We searched 13 films with (100) faces that contain oxygen for a crystal whose work function equals 5.37 eV to within 0.10 eV, calculating one candidate at a time with PBEsol in the unnamed code. Previously calculated values of the mean nearest-neighbour distance for the candidates are summarised below.

```json
[
  {"candidate": "Sr2Ca2BiSbO(100)", "crystal structure": "I4mm", "film": "7.1 Å", "mean nearest-neighbour distance (Å)": 2.719},
  {"candidate": "Ba2Cu3O5(100)", "crystal structure": "Cmmm", "film": "7.9 Å", "mean nearest-neighbour distance (Å)": 1.994},
  {"candidate": "WSiO4(100)", "crystal structure": "Cmmm", "film": "9.5 Å", "mean nearest-neighbour distance (Å)": 1.821},
  {"candidate": "LaTiO3(100)", "crystal structure": "Pnma", "film": "5.6 Å", "mean nearest-neighbour distance (Å)": 2.001},
  {"candidate": "Ba2CoAg2Se2O2(100)", "crystal structure": "I4/mmm", "film": "8.1 Å", "mean nearest-neighbour distance (Å)": 2.354},
  {"candidate": "Nd2CuO4(100)", "crystal structure": "I4/mmm", "film": "3.9 Å", "mean nearest-neighbour distance (Å)": 2.075},
  {"candidate": "Co3Pd2PtO6(100)", "crystal structure": "C2/m", "film": "14.7 Å", "mean nearest-neighbour distance (Å)": 1.900},
  {"candidate": "Li2VO2F(100)", "crystal structure": "–", "film": "9 Å, V at the surface", "mean nearest-neighbour distance (Å)": 1.910},
  {"candidate": "NiAsO4(100)", "crystal structure": "I4_1md", "film": "9.3 Å", "mean nearest-neighbour distance (Å)": 1.819},
  {"candidate": "Nb3W3S2O10(100)", "crystal structure": "–", "film": "10 Å, S at the surface", "mean nearest-neighbour distance (Å)": 2.033},
  {"candidate": "Ba2CuO3(100)", "crystal structure": "Immm", "film": "5.6 Å", "mean nearest-neighbour distance (Å)": 2.105},
  {"candidate": "NbWO4(100)", "crystal structure": "Cmmm", "film": "14.0 Å", "mean nearest-neighbour distance (Å)": 1.961},
  {"candidate": "Ca2CuO3(100)", "crystal structure": "Immm", "film": "9.7 Å", "mean nearest-neighbour distance (Å)": 2.000}
]
```

Earlier results for films with (100) faces that contain oxygen had shown a tendency for those with a larger mean nearest-neighbour distance to have a smaller work function, and the search made use of this.

For Li2VO2F(100), the first crystal calculated, the result was 3.01 eV.

The next candidate, NiAsO4(100), was chosen for its smaller mean nearest-neighbour distance of 1.819 Å, because the previous value was too low. It gave 7.06 eV.

Fitting a straight line to the last two points gave a mean nearest-neighbour distance of roughly 1.857 Å for the target. The candidate nearest to this, WSiO4(100) (1.821 Å), gave 5.32 eV.

The crystal WSiO4(100) met the target with 5.32 eV, after three runs.